### Searching crystals that contain selenium for a chosen maximum zone-centre phonon frequency without LO shift

Which of 10 crystals that contain selenium has a maximum zone-centre phonon frequency without LO shift of 285.05 cm⁻¹, within 5.00 cm⁻¹? To answer this, we calculate the maximum zone-centre phonon frequency without LO shift with LDA in SIESTA, one candidate at a time.

We begin with what is already known. Earlier calculations provide the mean nearest-neighbour distance for every candidate, and these values are collected here.

```
candidate  structure  mean nearest-neighbour distance (Å)
MgPbSeS         P3m1                                2.570
BiAsTe2Se        R3m                                2.930
In2SeS           R3m                                2.582
Cd2PbSeS2       P3m1                                2.587
CdPbTeSe         R3m                                2.925
Pb8Se7S         Pmmm                                3.012
Mg3Te2Se        Imm2                                2.644
InCuSe2        I-42d                                2.447
Ga4Te2SeS       P3m1                                2.478
Cd2SeS           R3m                                2.527
```

In earlier results for crystals that contain selenium, the mean nearest-neighbour distance and the maximum zone-centre phonon frequency without LO shift have mostly moved in opposite directions, so that a larger mean nearest-neighbour distance usually means a lower maximum zone-centre phonon frequency without LO shift. We follow this pattern when choosing the next candidate.

The first candidate is In2SeS, with a maximum zone-centre phonon frequency without LO shift of 273.00 cm⁻¹. Below the target: a smaller mean nearest-neighbour distance is needed, and Cd2SeS, at 2.527 Å, gives 281.61 cm⁻¹. With this result the search ends: this crystal is the one that was looked for.